**Determination of the biaxial strain in the (001) plane required for a given in-plane stress of Sn (I4_1/amd)**

Calculations with PBEsol, carried out in VASP 6.6.1, are used to find the biaxial strain in the (001) plane at which Sn (I4_1/amd) has an in-plane stress of −2.9 GPa, to within 0.2 GPa. At settings other than -2, -1, +1 and +2 %, no runs could be done.

Starting at −1 %, one obtains −1.3 GPa. It is known that more stretching needs more tensile stress. With the current value too high, the search therefore moves to −2 %, where the result is −2.9 GPa. With this value the tolerance is met, and the search is complete.